Picking a crystal from crystals of space group Cm to match a set minimum optical phonon frequency

The task is to pick from 13 crystals of space group Cm one whose minimum optical phonon frequency is 43.2 cm⁻¹, to within 1.0 cm⁻¹. I run Stillinger-Weber calculations in LAMMPS for one candidate after another. The table below shows the mean nearest-neighbour distance for every candidate, taken from earlier calculations.

| candidate | mean nearest-neighbour distance (Å) |
|---|---|
| Zn3HgSe4 | 2.47 |
| Zn2Cd3Se3S2 | 2.45 |
| ZnHgSe2 | 2.50 |
| Hg4TeSe2S | 2.61 |
| Zn6Cd2SeS7 | 2.37 |
| Cd2Hg2SeS3 | 2.54 |
| CdHg2Se3 | 2.63 |
| ZnHg3S4 | 2.44 |
| Zn4TeS3 | 2.40 |
| ZnCd6Te6S | 2.69 |
| Cd5HgSe3S3 | 2.55 |
| CdHg2Te3 | 2.80 |
| Zn2Cd2HgS5 | 2.42 |

Among crystals of space group Cm, a larger mean nearest-neighbour distance has mostly gone with a lower minimum optical phonon frequency in earlier results, and this guides my choice. First I calculate CdHg2Se3: 52.8 cm⁻¹. Too high. I move to a larger mean nearest-neighbour distance and choose ZnCd6Te6S (2.69 Å), which gives 45.6 cm⁻¹. To bring the value down I need a larger mean nearest-neighbour distance, so I calculate CdHg2Te3 (2.80 Å) and find 42.2 cm⁻¹. With this I have found the crystal for the target of 43.2 cm⁻¹ after three runs.